**Strain along [0001] under uniaxial stress and the minimum direct gap of Mg2ZnO3 (P-3m1)**

Target: a minimum direct gap of 4.636 eV for Mg2ZnO3 (P-3m1), within 0.010 eV. Variable: strain along [0001] under uniaxial stress. Method: HSE06@PBE in GPAW. A relaxation with PBE preceded these calculations. Only the following settings are available: 0, +1, +2 and +3 %.

A first calculation at 0 % yields 4.806 eV. A value that is too high at an end setting leaves one direction open. The search takes that direction. +2 % gives 4.631 eV. The target was 4.636 eV. This result is within the tolerance, so the search ends. The runs, interpolated, place exactly 4.636 eV near +1.94 %.